Calculations with PBE in GPAW are used to determine the thickness of a film with (11-20) faces at which MgZnCdO3 (P3m1) has a minimum direct gap of 1.357 eV, to within 0.020 eV. It should be kept in mind that the calculations were restricted to 5, 6.7, 8.4 and 10.1 Å.

We begin at 5 Å, where the calculation yields 1.418 eV.

Starting from an end setting, the search obtained a value above the target, so only settings on the opposite side remain under consideration. Of these, 6.7 Å is taken next and gives 1.343 eV. The value falls within the tolerance, and the search stops here, having used two runs.